Among 11 crystals of three elements, we searched for one with a Young's modulus of 135.1 GPa, within 4.0 GPa, calculating the Young's modulus with PET-MAD-S 1.6 in UPET 0.3.1 for one candidate at a time.

Values of the volume per atom from earlier calculations were available for all candidates and are given below.

```
candidate  structure  volume per atom (Å³)
K4Se3S3           P1                  29.7
GaAlSb2        P-4m2                  29.2
ZrPdSi2       Pmc2_1                  16.4
MgHg3S4         Amm2                  25.3
ZrSi3Ge4          Pm                  19.4
Al4CoRu3       Im-3m                  12.8
Ge3Sn5C2          Cm                  22.7
LaY2Cd3        P-3m1                  27.4
Al3SbAs2       I-4m2                  25.0
Na2ClF        P4/mmm                  17.9
Al4GaAs5         I-4                  22.9
```

Candidates were chosen according to earlier findings for crystals of three elements, in which a larger volume per atom mostly accompanied a lower Young's modulus. The calculation for K4Se3S3, the first candidate, yielded 22.3 GPa. As the result was too low, Ge3Sn5C2 followed, with a smaller volume per atom of 22.7 Å³. It gave 77.9 GPa. A linear estimate from the last two results indicated a volume per atom of about 15.5 Å³. The nearest remaining candidate, ZrPdSi2 (16.4 Å³), yielded 137.9 GPa. This value fell within the tolerance, so the crystal was accepted and the search was concluded.